13 crystals of two elements are candidates. Goal: Debye temperature 128.8 K within 20.0 K. The Debye temperature of each is computed in turn with PBEsol in VASP.

Volume per atom from earlier calculations, by candidate:

| candidate | structure | volume per atom (Å³) |
|---|---|---|
| CsI | CsCl type | 45.9 |
| Ga2O3 | C2/m | 10.6 |
| LiH | rock salt | 7.8 |
| GdP | rock salt | 22.6 |
| Pt3N | P6_322 | 13.4 |
| CsH | rock salt | 30.7 |
| RhPb | P6/mmm | 20.6 |
| ZnAg | P4/mmm | 15.2 |
| PtS | rock salt | 15.4 |
| GeSe2 | I-42d | 26.8 |
| Si3Bi4 | P-43m | 30.5 |
| BaPt2 | cubic Laves | 20.5 |
| In2O3 | R-3c | 12.8 |

Among crystals of two elements, a larger volume per atom mostly goes with a lower Debye temperature, according to earlier results. The search uses this.

Candidate 1, RhPb: Debye temperature 264.0 K. Too high. Next is GeSe2, with the larger volume per atom of 26.8 Å³, giving 169.2 K. The last two results, joined by a straight line, place the target near a volume per atom of 29.4 Å³. Si3Bi4, with 30.5 Å³, is closest of those left. Result: 169.1 K. Above target. CsH, whose volume per atom is larger at 30.7 Å³, gives 151.5 K. A candidate with a larger volume per atom should bring the value down. The next one is CsI, whose volume per atom is 45.9 Å³, and it gives 119.5 K. This crystal is the one sought. Search complete.